Calculations with PET-MAD-S 1.6 in UPET were used to find which of 11 crystals of space group R3m that contain phosphorus has a transverse speed of sound of 1.862 km/s, within 0.100 km/s. We calculated one candidate at a time.

The mean nearest-neighbour distance of each candidate is known from earlier calculations and is listed below.

```
candidate  mean nearest-neighbour distance (Å)
Ga5As2P3                                  2.38
BaPH                                      1.91
CdPbP2                                    2.57
AlB6P7                                    1.99
TlSiP                                     2.44
In5As2P3                                  2.58
Au4PbP10                                  2.29
In5SbAsP3                                 2.59
Al7AsP6                                   2.38
B4SbAs2P                                  2.05
Al5As2P3                                  2.39
```

Among crystals of space group R3m that contain phosphorus, a larger mean nearest-neighbour distance mostly goes with a lower transverse speed of sound, according to earlier results. We use this to guide the search.

The first calculation, for B4SbAs2P, gave 4.737 km/s. The value was too high. The next candidate, CdPbP2, has a larger mean nearest-neighbour distance of 2.57 Å, and it gave 1.913 km/s. It is therefore the crystal that was looked for. The search required two runs.